Which of 14 crystals of space group Pm has a transverse speed of sound of 2.547 km/s, within 0.080 km/s? To answer this, the transverse speed of sound is computed with MACE-MPA-0, using MACE 0.3.16, for one candidate at a time. Earlier calculations give the mean nearest-neighbour distance of each candidate, as listed in the following table.

\begin{tabular}{lr}
\hline
candidate & mean nearest-neighbour distance (Å) \\
\hline
FeNi2Pt & 2.5861 \\
ScNbNi2 & 2.6164 \\
CoNi2Cu3Sn2 & 2.6041 \\
Hf3Ge3N8 & 1.9207 \\
Co3Ni3Pd2 & 2.5084 \\
Ta2VCN2 & 2.0584 \\
Ag2PdSn & 2.8524 \\
NiPt3Si4 & 2.3869 \\
Si3Sn3N8 & 1.8226 \\
NiPd3Ge4 & 2.4726 \\
YAl3O6 & 1.8609 \\
TaNb2VC2N2 & 2.1961 \\
HfSi3Ge2N8 & 1.7853 \\
GaInTeS & 2.5365 \\
\hline
\end{tabular}

Earlier results for crystals of space group Pm indicate that the mean nearest-neighbour distance and the transverse speed of sound mostly move in opposite directions. Candidates with a larger mean nearest-neighbour distance are therefore expected to have a lower transverse speed of sound.

For the first candidate, TaNb2VC2N2, the calculated transverse speed of sound is 3.488 km/s.

This is too high, so the next candidate should have a larger mean nearest-neighbour distance: ScNbNi2, with 2.6164 Å. It gives 2.113 km/s.

A straight line through the last two results places the target at a mean nearest-neighbour distance of about 2.4837 Å. Of the remaining candidates, NiPd3Ge4 comes nearest, with 2.4726 Å, and it gives 2.164 km/s.

The result lies below the target, so the search turns to NiPt3Si4, whose mean nearest-neighbour distance of 2.3869 Å is smaller. Its calculated value is 2.561 km/s.

This crystal meets the target of 2.547 km/s within the tolerance, and the search ends after four runs.